Biaxial strain in the (001) plane as a control on the band gap of PbTe (rock salt)

This section traces a search for the biaxial strain in the (001) plane at which the band gap of PbTe (rock salt) equals 0.660 eV, within 0.004 eV, based on WC calculations performed in FLEUR. Before these calculations, the crystal structures had been relaxed with PBEsol. It should be kept in mind that the calculations were restricted to -1, -0.5, 0, +0.5 and +1 %.

The first run, at 0 %, gives 0.639 eV. That falls short of the target. To learn which way the value moves, a second run is made at +0.5 %, yielding 0.658 eV. That result is close enough to the target, so no further runs are needed. In total the search took two runs.